We want the strain along [001] under uniaxial stress at which Sn (I4_1/amd) has a mean nearest-neighbour distance of 2.9885 Å. A deviation of up to 0.0005 Å is acceptable. The calculations use LDA+SOC in the unnamed plane-wave code. Only the settings -1, -0.5, 0, +0.5 and +1 % are open to us.

The starting point is +1 %. There the value is 2.9851 Å. The first run used an extreme setting. Its value is too low. Only settings on one side remain. The next run uses 0 %. It gives 2.9895 Å.

One result at 0 % and one at +1 % enclose the target. The next setting, +0.5 %, lies in between. It yields 2.9871 Å. The target, 2.9885 Å, falls between the results for 0 % and +0.5 %. These two settings are neighbours. Neither run comes within the tolerance. 0 % is closest, with 2.9895 Å. Linear interpolation puts the target at about +0.21 %.